At which pressure does the lattice parameter a of Se (R-3m) reach 3.302 Å, within 0.010 Å? I answer this with r2SCAN+D3(BJ) calculations in GPAW. The settings I can compute are limited to 0, 2, 4 and 8 GPa.

My first run is at 0 GPa. It gives 3.394 Å.

Result so far: too high. It is known that pressure usually shortens the lattice parameters, which points to 4 GPa. That run gives 3.299 Å.

This result lies within the tolerance of the target, and I stop after two runs.